The aim is to find, among 15 germanium-doped crystals, one with a substitution energy of 1.306 eV, within 0.090 eV. Candidates are calculated one by one with PBEsol in GPAW.

The table lists the change in volume per atom of every candidate, taken from earlier calculations.

```
candidate  crystal structure                                                                defect  change in volume (%)
HfTi3Si8                C222                                            Ge-doped, cell of 24 atoms                  0.72
AlGa2As3                Imm2     Ge-doped, −1% biaxial strain in the (001) plane, cell of 30 atoms                  0.29
Al2AsP                   R3m  Ge-doped, +0.5% biaxial strain in the (0001) plane, cell of 28 atoms                 −0.15
AlCuTe2                I-42d                                            Ge-doped, cell of 32 atoms                  0.73
Rh2Bi           antifluorite                                            Ge-doped, cell of 24 atoms                 −2.52
Mo3Si                  Pm-3n                                            Ge-doped, cell of 32 atoms                  0.36
Ga2SbAs                 P3m1                                            Ge-doped, cell of 36 atoms                 −1.32
GaAlAs2                 P2/m                                            Ge-doped, cell of 32 atoms                  0.03
AlInP2                   R3m                                            Ge-doped, cell of 28 atoms                  0.89
Al2B3P5                   Cm                                            Ge-doped, cell of 30 atoms                  3.39
TaNbAl6                 C2/m                                            Ge-doped, cell of 24 atoms                 −0.21
CaAl2            cubic Laves                                            Ge-doped, cell of 24 atoms                 −0.56
CuAsS                   Pnma                                            Ge-doped, cell of 24 atoms                 −0.14
ScInN2                P4/mmm                                            Ge-doped, cell of 32 atoms                  4.90
Al                  P6_3/mmc    Ge-doped, +2% biaxial strain in the (0001) plane, cell of 36 atoms                  0.24
```

For germanium-doped crystals, previous results link a larger change in volume per atom to a higher substitution energy in most cases, which informs the next choice.

The first candidate is Ge-doped AlInP2, with a calculated substitution energy of 1.921 eV. Since the value is above the target, a candidate with a smaller change in volume per atom follows: Ge-doped Al, at 0.24 %. Result: 0.323 eV. Linear estimate: change in volume per atom about 0.64 %. Nearest remaining candidate: Ge-doped HfTi3Si8, at 0.72 %. Result: 0.277 eV. Ge-doped HfTi3Si8 does not follow the rule of thumb: its result moved away from the target. Other factors besides change in volume per atom play a part. Since the value is below the target, a candidate with a larger change in volume per atom follows: Ge-doped AlCuTe2, at 0.73 %. Result: 1.379 eV. This crystal meets the criterion, so no further candidates are checked.